This report tracks a search among 10 crystals that contain hafnium for a minimum direct gap of 3.669 eV within 0.200 eV, using PBEsol in VASP 6.6.1, one candidate per run.

The mean nearest-neighbour distance of each candidate is known from earlier calculations:

| candidate | mean nearest-neighbour distance (Å) |
|---|---|
| HfGeO3 (cubic perovskite) | 2.1946 |
| Zr3HfO8 (Cm) | 1.9983 |
| Hf3SnS8 (P2) | 2.4935 |
| HfSi3O8 (P3) | 1.6444 |
| Hf3SnO8 (Pmm2) | 2.0382 |
| Zr3HfO8 (P2) | 2.0378 |
| ZrHf3O8 (Cm) | 2.0502 |
| Sr3Hf2PbO9 (P-3m1) | 2.2211 |
| Sr2HfSnS6 (P-3m1) | 2.6498 |
| Zr2HfSiO8 (Pmmm) | 1.9685 |

Among crystals that contain hafnium, a larger mean nearest-neighbour distance has mostly gone with a smaller minimum direct gap in earlier results, and the choice follows this.

Hf3SnS8 comes first and gives 0.439 eV. Too low. We move to a smaller mean nearest-neighbour distance and take Zr3HfO8 (Cm) (1.9983 Å), which gives 4.663 eV. A linear estimate from the last two results places the target near a mean nearest-neighbour distance of 2.1148 Å. The closest remaining candidate is ZrHf3O8, at 2.0502 Å, which gives 4.439 eV. The result is above the target, so the next candidate has a larger mean nearest-neighbour distance. HfGeO3, at 2.1946 Å, gives 1.833 eV. With all four runs done, the search has not reached its target of 3.669 eV. The mean nearest-neighbour distance sought should fall between 2.0502 Å and 2.1946 Å, as the results and the search rule indicate, but the untried candidates all lie outside that range. The closest value, 4.439 eV, belongs to ZrHf3O8.